# A search of crystals of space group P4/mmm that contain platinum by volume per atom

The question is which of 9 crystals of space group P4/mmm that contain platinum has a volume per atom of 11.936 Å³, within 0.100 Å³. I calculated the volume per atom for one candidate at a time, with optB86b-vdW in VASP. Below is the mean atomic mass of each candidate, known before the search.

| candidate | mean atomic mass (u) |
|---|---|
| MnFePt6 | 160.2 |
| AgPt | 151.5 |
| NiCu2Pt | 95.2 |
| Fe2PdPt | 103.3 |
| NiPt2Sn | 141.9 |
| VPt | 123.0 |
| Mn2CoPt | 91.0 |
| Al2CuPt3 | 117.1 |
| FeNiPt2 | 126.2 |

Earlier results for crystals of space group P4/mmm that contain platinum show that those with a higher mean atomic mass mostly have a larger volume per atom. I used that to choose among the candidates. The first candidate is NiPt2Sn. Its volume per atom comes out as 15.296 Å³. The value is too high. Next came Mn2CoPt, with a lower mean atomic mass of 91.0 u. That gives 11.868 Å³. So this is the crystal that meets 11.936 Å³.